Target: a density of 11.065 g/cm³ for Al2AgAu (P-1), to within 0.100 g/cm³, by varying the share of Ag replaced by Pt. Calculations were done with PET-OMat-S in UPET 0.3.1. The settings open to us are limited to 0, 25, 50, 75 and 100 %.

The first run, at 25 %, gives 9.128 g/cm³. The value lies below the target, so a second point at 75 % was calculated to fix the direction. It gives 10.345 g/cm³. That step went the right way but not far enough, so we moved on to 100 %, which gives 10.998 g/cm³. That meets the tolerance, and the search finishes after three runs.